### Looking through crystals that contain phosphorus for the right density

I went looking among 10 crystals that contain phosphorus for one with a density of 5.9 g/cm³ (tolerance 0.1 g/cm³), running UPET with PET-OMat-S on one candidate after another.

Here are the candidates with their mean atomic mass, which I had beforehand:

| candidate | mean atomic mass (u) |
|---|---|
| Mg6SbPN2 (P4/mmm) | 33 |
| Co8As3P (Pm) | 61 |
| Sr2Tl2PN (Pmmm) | 105 |
| CaLi3MnP3 (R-3) | 26 |
| Al2Ga4As3P3 (P1) | 54 |
| In7As5P2 (R3m) | 89 |
| Al2Ga3In3P8 (P3m1) | 53 |
| Sr2ZnAsP (Cmc2_1) | 69 |
| GaP (wurtzite) | 50 |
| Al6As5P (P31m) | 47 |

I chose with one rule in mind: for crystals that contain phosphorus, earlier results show the mean atomic mass and the density mostly rise together, so a higher mean atomic mass points to a higher density. First up was Al2Ga4As3P3, at 4.0 g/cm³. As the last result was too low, the search moved to a higher mean atomic mass and took In7As5P2 (89 u), giving 5.1 g/cm³. Too low. Next I took Sr2Tl2PN, whose mean atomic mass is higher (105 u), and got 6.0 g/cm³. So this is the crystal I was looking for, and I stopped after three runs.